Which biaxial strain in the (0001) plane gives Ti6AlSiC4 (P-6m2) a mean nearest-neighbour distance of 2.229 Å? A result within 0.001 Å counts as a hit. Runs are made with r2SCAN+D3(BJ)-ATM in the unnamed plane-wave code. The runs are limited to 0, +1, +2 and +3 %.

We start at 0 %. The result is 2.210 Å. Our value is too low. It is known that stretching a crystal usually moves its atoms apart. This points to +2 % as the next setting. With +2 %, the value is 2.229 Å. This result matches 2.229 Å within the tolerance. So the search is complete.